### Search over the biaxial strain in the (0001) plane for a specified strain normal to the plane in LaCuO2 (R-3m)

At what biaxial strain in the (0001) plane does the strain normal to the plane of LaCuO2 (R-3m) reach −0.875 %, to within 0.200 %? This is answered with a series of PBEsol calculations in the unnamed code. Only the settings -2.4, -1.2, +1.2 and +2.4 % are available for runs in this workflow.

A first calculation at −2.4 % returns 1.931 %. At this point the result is too high. It is known that a crystal that is stretched in a plane usually gets thinner across it, so the search moves to −1.2 %, obtaining 0.950 %. A linear estimate from the last two results puts the target at roughly +1.0 %, so the next run is at +1.2 %. It gives −0.923 %. This meets the target of −0.875 % within the tolerance, which concludes the search.